### Exercise: tuning the volume per atom of Li5SbO5 (C2/m) through the strain along [001] under uniaxial stress

We want the strain along [001] under uniaxial stress at which Li5SbO5 (C2/m) has a volume per atom of 10.07 Å³. A deviation of up to 0.02 Å³ is acceptable. The calculations use PET-OMat-S in UPET. Only the settings -3, -1.5, 0, +1.5 and +3 % are available for the calculations.

A first calculation at 0 % yields 10.01 Å³. The value so far is too low. We know that stretching a crystal usually gives it more volume. This tells us which side to search. The next setting is +1.5 %, and it gives 10.12 Å³. No available setting meets the tolerance. The target 10.07 Å³ falls between the results for 0 % and +1.5 %, which are neighbours. We report +1.5 % as the closest, giving 10.12 Å³. Linear interpolation puts the target near +0.8 %.